We search for the strain along [1-100] under uniaxial stress that brings the density of HfWN2 (P-6m2) to 14.691 g/cm³ within 0.020 g/cm³, using PET-OMat-S in UPET. We can run calculations only at -3, -1.5, 0, +1.5 and +3 %.

The first run, at 0 %, gives 14.541 g/cm³. The current result is too low, and stretching a crystal usually lowers its density. The search therefore tries -3 % next and obtains 14.700 g/cm³. That result meets the tolerance, and the search ends after two runs. Between the calculated points, the value reaches exactly 14.691 g/cm³ at roughly -2.83 %.